Which of 10 crystals that contain indium has a minimum direct gap of 3.8 eV, within 0.1 eV? The minimum direct gap is calculated for one candidate at a time, with rSCAN in VASP. All structures had been relaxed with r2SCAN first. That is a different method from the one used here. The table below gives the known mean atomic mass of each candidate.

| candidate | structure | mean atomic mass (u) |
|---|---|---|
| AlInAg2Te4 | I-4 | 108 |
| InBP2 | R3m | 47 |
| ScAl2InO6 | R3 | 31 |
| InCd2AgSe4 | I-42m | 95 |
| HfIn4Si2GeO14 | Cm | 45 |
| AlGaIn6Te8 | Amm2 | 113 |
| InAgSi2O6 | I-42m | 37 |
| Al3In2N5 | Immm | 38 |
| InPO4 | Pnma | 35 |
| GaInP2 | R3m | 62 |

Earlier results for crystals that contain indium help here. In these, the minimum direct gap is mostly smaller when the mean atomic mass is higher.

First candidate: InBP2. Result: 0.5 eV.

Too low. Next is ScAl2InO6, whose mean atomic mass is lower (31 u). The result is 4.2 eV.

Linear estimate for the mean atomic mass: about 33 u. Nearest remaining candidate: InPO4, with 35 u. Result: 3.8 eV.

This meets the target. InPO4 has 3.8 eV.